Which of 8 point defects in crystals that contain gallium has a defect formation energy of 3.15 eV, within 0.20 eV? The defect formation energy is calculated for one candidate at a time with PBEsol in Quantum ESPRESSO. Earlier calculations give the outward shift of the neighbours of every candidate. These values are collected in the following table.

```
candidate   crystal structure                                             defect  mean outward shift of neighbours (Å)
GaIn3As2P2               Amm2  Ga-on-In antisite (site 2 of 2), cell of 32 atoms                                 -0.14
Sc2AlGaO6                  R3         Sc vacancy (site 2 of 2), cell of 39 atoms                                  0.18
GaInN2                   P3m1                 N-on-Ga antisite, cell of 36 atoms                                  0.11
Y2VGaO7                    Cm          O vacancy (site 1 of 5), cell of 32 atoms                                  0.00
Ga2AsN                   P3m1                       As vacancy, cell of 35 atoms                                 -0.40
MgAlGaO4                 Imma                Al-on-Mg antisite, cell of 28 atoms                                 -0.13
GaIn4As5                  R3m         As vacancy (site 4 of 5), cell of 29 atoms                                 -0.34
GaInAsN                  P3m1                       As vacancy, cell of 35 atoms                                 -0.18
```

Earlier results for point defects in crystals that contain gallium show that those with a larger outward shift of the neighbours mostly have a higher defect formation energy. This trend guides the choice of the next candidate.

1. A first calculation for the As vacancy in GaInAsN gives a defect formation energy of 1.76 eV.
2. The next candidate, the Al-on-Mg antisite in MgAlGaO4, has a larger outward shift of the neighbours of -0.13 Å, since the last result was too low. It gives 1.89 eV.
3. This is too low, so a crystal with a larger outward shift of the neighbours comes next. It is the O vacancy in Y2VGaO7, with an outward shift of the neighbours of 0.00 Å, and it gives 5.47 eV.

The search ends without a match. On the results so far and the rule that guided the search, the wanted crystal should have an outward shift of the neighbours between -0.13 Å and 0.00 Å. None of the untried candidates lies in that range. The closest result was that of the Al-on-Mg antisite in MgAlGaO4, at 1.89 eV.